Our target is a band gap of 3.973 eV, within 0.100 eV, among 9 crystals that contain lanthanum. Candidates are calculated one at a time with PBEsol in ABINIT. Before the calculations reported here, each structure was relaxed with PBE. We start from the mean atomic mass, known in advance for all candidates:

\begin{tabular}{lrr}
\hline
candidate & structure & mean atomic mass (u) \\
\hline
LaBiS3 & P3m1 & 88.8 \\
LaYS3 & P3m1 & 64.8 \\
LaBr3 & P6\_3/m & 94.7 \\
LaInS3 & P3m1 & 70.0 \\
LaYO3 & P3m1 & 55.2 \\
LaCl3 & P6\_3/m & 61.3 \\
LaLuS3 & P3m1 & 82.0 \\
Cs2LiLaCl6 & Fm-3m & 62.4 \\
LaI3 & P6\_3/m & 129.9 \\
\hline
\end{tabular}

In earlier results for crystals that contain lanthanum, candidates with a higher mean atomic mass mostly had a smaller band gap, so we let the mean atomic mass steer the search.

1. For LaYS3, the first candidate, we obtain 2.042 eV.
2. The result falls short of the target, which points to a lower mean atomic mass. We therefore take LaYO3 (55.2 u) and obtain 3.946 eV.

This meets the target of 3.973 eV within the tolerance, so the search ends with this crystal.